### Band gap of Cd2PI (P3m1) as a function of thickness of a film with (11-20) faces

Target: a band gap of 3.01 eV for Cd2PI (P3m1), within 0.07 eV. Setting varied: thickness of a film with (11-20) faces. Method: PBE0@PBE in GPAW 26.7.0. The structures used here were first relaxed with PBEsol. The tabulated values were then calculated on those fixed structures. Keep in mind that the calculations are available at 4.3, 6.5, 8.7 and 10.9 Å and at no other settings.

At 10.9 Å, the result is 2.43 eV.

We began at the edge of the range of settings, and the value fell short. The search can only continue on the remaining side, and the next candidate is 6.5 Å, giving 2.98 eV. That meets the target within the tolerance, which ends the search after two runs.